This search looks among 9 crystals with the cubic Laves structure for one whose density equals 7.24 g/cm³, within 0.20 g/cm³. Candidates are calculated one after the other with PBE in VASP 6.6.1. The mean atomic mass of each candidate is already known and is listed below.

| candidate | mean atomic mass (u) |
|---|---|
| PtTe2 | 150.09 |
| YZn2 | 73.22 |
| LiMo2 | 66.28 |
| Sc2Ta | 90.29 |
| K2Ta | 86.38 |
| TiSi2 | 34.68 |
| SiGe2 | 57.78 |
| TlMo2 | 132.09 |
| Al2Ni | 37.55 |

For crystals with the cubic Laves structure, earlier results indicate that the density is mostly higher where the mean atomic mass is higher. The search uses this to decide which candidate to try.

The first calculation is for TiSi2. Its density comes out as 4.17 g/cm³. The last result falls short of the target, so K2Ta is calculated next, with a higher mean atomic mass of 86.38 u. It gives 4.55 g/cm³. To bring the value up, the next candidate should have a higher mean atomic mass. The choice is TlMo2, at 132.09 u, which gives 11.65 g/cm³. By a straight line through the two latest results, the target lies near a mean atomic mass of 103.70 u. So next is Sc2Ta, at 90.29 u: 7.13 g/cm³. This value matches 7.24 g/cm³ within the tolerance, so this crystal is the one that was looked for.